Target: a minimum direct gap of 3.882 eV for Na2TaNbO6 (P4/mmm), within 0.007 eV. Parameter: biaxial strain in the (001) plane. Method: HSE06@PBE in GPAW 26.7.0. The crystal structures had been relaxed with PBE before these calculations. Only the settings -3, -2, -1 and 0 % can be run.

At 0 %, the calculated value is 3.836 eV. The first run used a setting at one end of the range, and its result was too low. Only settings on one side of it remain, so −1 % is run next. It gives 3.877 eV. Result: −1 %, with 3.877 eV. The target of 3.882 eV is met after two runs.